Calculations with PBEsol in the unnamed code are used to find at which share of Se replaced by S the density of CdCu2SnSe4 (I-42m) comes to 5.848 g/cm³, within 0.050 g/cm³. Runs could be performed at 0, 25, 50, 75 and 100 % and at no other settings.

Starting at 50 %, the value obtained is 5.406 g/cm³. A second run at 100 % is needed, because the value is too low and one run does not reveal which way to move. It gives 4.879 g/cm³. A straight line through the last two runs reaches the target at about 8 %. The nearest available setting is 0 %, which gives 5.831 g/cm³. The result falls within the tolerance, which concluded the search.